Sought: the biaxial strain in the (0001) plane at which the band gap of AlGa2N3 (P3m1) reaches 2.23 eV, within 0.01 eV. This is answered by calculations with rVV10 in VASP. The geometries used here come from an earlier relaxation with HSE06. The available settings are limited to -2, -1, 0, +1 and +2 %.

First, −1 % is tried, giving 2.44 eV. Too high. Since one run does not show which way to go, −2 % is tried next and gives 2.47 eV. The direction was wrong. A run on the other side, at 0 %, gives 2.40 eV. Not far enough yet. Continuing in the same direction, the run at +1 % gives 2.34 eV. The last two runs, joined by a straight line, point to about +2.8 %. At +2 %, the nearest available, 2.23 eV is obtained. The target of 2.23 eV is met within the tolerance. The search is complete after five runs.